This entry tracks the search for the biaxial strain in the (001) plane that brings the band gap of Al2S3 (Cc) to 2.74 eV, within 0.02 eV, using PBEsol calculations in GPAW. We only have calculations at -4.5, -3, -1.5 and 0 %, so those are the settings to choose from.

We start at -3 %, which gives 2.62 eV. The target is higher than that, but one point isn't enough to know which way to go. A run at -1.5 % gives 2.69 eV. Going by a straight line through the last two runs, the target should be at about -0.4 %. Running at the nearest setting, 0 %, gives 2.77 eV. The search ends without a match. The target of 2.74 eV falls between the results for -1.5 % and 0 %, two neighbouring settings, and neither comes close enough. The nearest is 0 % at 2.77 eV, and a linear estimate puts the target at about -0.6 %.